The maximum zone-centre phonon frequency without LO shift of crystals that contain gallium: looking for a match

Here, 10 crystals that contain gallium are candidates for a maximum zone-centre phonon frequency without LO shift of 480.6 cm⁻¹, with a tolerance of 20.0 cm⁻¹. Their maximum zone-centre phonon frequencies without LO shift are calculated singly with PET-OMat-S, run in UPET 0.3.1, until one fits.

Previous calculations have established the bulk modulus of all the candidates, which are summarised in the table below.

| candidate | bulk modulus (GPa) |
|---|---|
| GaB2Sb2As (Imm2) | 82 |
| Ga2In3As2N3 (Imm2) | 88 |
| Ga2CoCu (Pmn2_1) | 117 |
| VGaO4 (C2/m) | 127 |
| AlGa2As3 (R3) | 62 |
| Ga2InSbAs2 (Cm) | 50 |
| Ga5In3N8 (P3m1) | 142 |
| KScGa8 (C2/m) | 47 |
| Al3Ga4As7 (R3m) | 63 |
| Ga3In2TlSb6 (Pmm2) | 38 |

Previous results for crystals that contain gallium reveal that the bulk modulus and the maximum zone-centre phonon frequency without LO shift tend to rise together, those with a higher bulk modulus mostly having a higher maximum zone-centre phonon frequency without LO shift. This helps to narrow the search.

For KScGa8, the first crystal examined, the result is 219.0 cm⁻¹.

The result falls short of the target, and the search turns to a higher bulk modulus. The choice is Ga2In3As2N3, at 88 GPa, which yields 480.7 cm⁻¹.

This is the crystal the search was meant to find, and it took two runs to reach it.